Here the search runs over 14 sheets that contain bromine: the aim is an electron affinity of 2.64 eV, within 0.07 eV, and each candidate is calculated on its own with PBE+D3(BJ) in VASP 6.6.1. Previous calculations supply the band gap of all the candidates, gathered in the table below.

```
candidate                   form  band gap (eV)
MgZnBr4                 2 layers           3.46
CaHBr               single layer           4.23
AuBr                single layer           1.95
CdGeBr6                 2 layers           1.40
YBr3                    2 layers           3.84
InBr3               single layer           2.93
ZnSnBr6                 2 layers           1.93
NbAlBr2N2               2 layers           1.03
BiSbBr6                 3 layers           2.44
NbSeSBr2            single layer           1.47
GaAgBr4             single layer           1.43
Mg2SnBr6            single layer           2.90
ZrBrN        parallel, Br over N           1.56
Re3Te2Se2Br         single layer           0.71
```

The choice is guided by what earlier results show for sheets that contain bromine: those with a larger band gap mostly have a smaller electron affinity. First up is BiSbBr6: its electron affinity comes out at 4.24 eV. That is too high, so the next candidate should have a larger band gap: CaHBr, with 4.23 eV. It gives 2.62 eV. This crystal is the one the search set out to find.